## Crystals of space group Immm screened for a prescribed band gap

Among 12 crystals of space group Immm, the one with a band gap of 2.11 eV, within 0.10 eV, is sought. The band gap is calculated with r2SCAN+rVV10 in VASP 6.6.1 for one candidate at a time. The crystal structures used here had been relaxed beforehand with r2SCAN.

The candidates are listed below together with their mean atomic mass, which is known beforehand.

| candidate | mean atomic mass (u) |
|---|---|
| TaNb2P3 | 76.6 |
| Si2GeSnO8 | 31.3 |
| Ag3SCl2 | 71.1 |
| Y2TaNbO8 | 48.3 |
| Sc2InB2N5 | 29.6 |
| Ta2VC3 | 74.8 |
| Hf3SiO8 | 57.6 |
| TaNbAl2O8 | 38.0 |
| HfSi2GeO8 | 36.3 |
| AlW3 | 144.6 |
| TiSi2GeO8 | 25.4 |
| Y2Sc2InN5 | 45.3 |

The choice of candidates is guided by earlier results for crystals of space group Immm, in which a higher mean atomic mass mostly goes with a smaller band gap.

A first calculation is made for Ag3SCl2, yielding 0.00 eV.

The last result falls short of the target. A candidate with a lower mean atomic mass is therefore calculated: TiSi2GeO8 (25.4 u), which yields 2.14 eV.

The search ends here, since this crystal reaches the target of 2.11 eV within the tolerance after two runs.